For Mg2IBr3 (P3m1), where does the density hit 4.287 g/cm³, to within 0.020 g/cm³, as we vary the pressure? We find out with vdW-DF-cx in SIESTA. What we have to work with is a fixed set of settings, namely 0, 1, 2 and 3 GPa.

Our opening run at 3 GPa yields 4.419 g/cm³.

The value so far is too high, and since pressure raises the density, the next setting to try is 2 GPa, which gives 4.293 g/cm³.

That does it: at 2 GPa we get 4.293 g/cm³, which meets the target of 4.287 g/cm³, after two runs.